### Tuning La4Mn3FeSi4 (Pmm2) to a set in-plane stress through the biaxial strain in the (001) plane

The in-plane stress of La4Mn3FeSi4 (Pmm2) depends on the biaxial strain in the (001) plane. Which biaxial strain in the (001) plane gives 2.5 GPa, within 0.3 GPa? PBEsol calculations in Quantum ESPRESSO are used to find out. Runs are available only at -3, -1.5, +1.5 and +3 %.

The first run is at +1.5 %. It gives 1.2 GPa.

Current value: too low. It is known that more stretching needs more tensile stress. That points to +3 %, which gives 2.7 GPa.

This meets the target of 2.5 GPa. No further runs.

Interpolating between the runs gives about +2.80 % for exactly 2.5 GPa.